**Pressure needed for a given lattice parameter b in BiSbTe3 (P2/m)**

This entry records a search for the pressure at which BiSbTe3 (P2/m) attains a lattice parameter b of 4.4508 Å to within 0.0020 Å, using optB88-vdW in CP2K 2026.2. Calculations for this entry are available only at 0, 0.5, 1 and 1.5 GPa.

At 1 GPa, the starting point, the calculation yields 4.4236 Å.

So far the result is too low. It is known that pressure usually shortens the lattice parameters, so 0 GPa is the natural next step, and it gives 4.4506 Å.

The result lies within the allowed deviation from the target, so the search ends after two runs.